# Setting biaxial strain in its plane to reach a chosen maximum zone-centre phonon frequency without LO shift in TiGePTe2 (single layer)

For TiGePTe2 (single layer), the question is which biaxial strain in its plane yields a maximum zone-centre phonon frequency without LO shift of 288 cm⁻¹, within 1 cm⁻¹. The answer is sought through PBEsol calculations performed with the unnamed plane-wave code. Results can be obtained at -2, -1, 0, +1 and +2 %. Intermediate or additional settings are not available.

At −2 %, the initial calculation yields 309 cm⁻¹.

An extreme setting was used for the first run, and the resulting value exceeded the target. The remaining settings all lie on one side of it. Of these, −1 % came next and gave 300 cm⁻¹.

A straight line through the last two runs reaches the target at about +0.3 %. The nearest available setting, 0 %, gives 295 cm⁻¹.

On a linear estimate from the last two runs, about +1.4 % is required. The run at +1 %, closest to this, gives 291 cm⁻¹.

A linear estimate from the last two results places the target near +1.8 %. At +2 %, the closest setting available, the value is 284 cm⁻¹.

Although the target of 288 cm⁻¹ lies between the results for the neighbouring settings +1 % and +2 %, neither is within the tolerance. The closest result belongs to +1 %, namely 291 cm⁻¹. By linear interpolation, the target would be reached at approximately +1.4 %.